The target was a band gap of 2.256 eV for ZrHfTi2O8 (C222), within 0.004 eV, reached by varying the biaxial strain in the (001) plane. The calculations used PBEsol in VASP 6.6.1. Runs were possible only at -1.5, -0.75, 0, +0.75 and +1.5 %.

A first calculation at 0 % returned 2.240 eV. One run below the target left the direction open, so the next was made at -0.75 %. It gave 2.215 eV. A linear estimate from the last two runs put the target near +0.48 %. The run at +0.75 %, the closest setting available, gave 2.256 eV. That met the target of 2.256 eV within the tolerance, which closed the search.